For ScN (P6_3/mmc), the maximum zone-centre phonon frequency without LO shift depends on strain along [0001] under uniaxial stress. Which value gives 545.88 cm⁻¹, within 2.00 cm⁻¹? PBEsol calculations in the unnamed code decide. We may pick from -3, -2, -1 and 0 %. No other setting can be run.

First try: 0 %. This gives 502.40 cm⁻¹. At the end of the range, the first run gave a value that is too low. That leaves settings on one side only. Next is -1 %, which gives 512.28 cm⁻¹.

Still short of the target. Going further, to -2 %, gives 526.86 cm⁻¹. Next comes a linear estimate. The last two runs point to about -3.3 %. At -3 %, the closest setting, the result is 544.51 cm⁻¹. It meets the tolerance. In total the search took four runs.